This section looks for a crystal among 9 crystals of space group R32 whose mean nearest-neighbour distance is 1.9312 Å, within 0.0100 Å. Candidates are calculated one after another with LDA in VASP. The following table lists the known mean atomic mass of each candidate.

```json
[
  {"candidate": "LaLuAl2O6", "mean atomic mass (u)": 46},
  {"candidate": "SrTiAl2O6", "mean atomic mass (u)": 29},
  {"candidate": "Co5Mo3", "mean atomic mass (u)": 73},
  {"candidate": "LaAl2BiO6", "mean atomic mass (u)": 50},
  {"candidate": "SrHfAl2O6", "mean atomic mass (u)": 42},
  {"candidate": "SrZrAl2O6", "mean atomic mass (u)": 33},
  {"candidate": "V3CN2", "mean atomic mass (u)": 32},
  {"candidate": "Nb3CN2", "mean atomic mass (u)": 53},
  {"candidate": "TaNbH2O6", "mean atomic mass (u)": 37}
]
```

Among crystals of space group R32, a higher mean atomic mass has mostly gone with a larger mean nearest-neighbour distance in earlier results, and the search uses this as a guide.

For Co5Mo3, the first candidate, the result is 2.3237 Å.

Since the value is above the target, a candidate with a lower mean atomic mass is chosen: LaAl2BiO6, at 50 u. Its result is 1.9926 Å.

By a linear estimate from the last two results, the target corresponds to a mean atomic mass of about 46 u. Among those left, LaLuAl2O6 is nearest with 46 u. It gives 1.9558 Å.

A straight line through the last two results puts the target at a mean atomic mass of about 43 u. Of the remaining candidates, SrHfAl2O6 comes nearest (42 u), and it gives 1.9368 Å.

The search ends here, since this crystal meets the target of 1.9312 Å.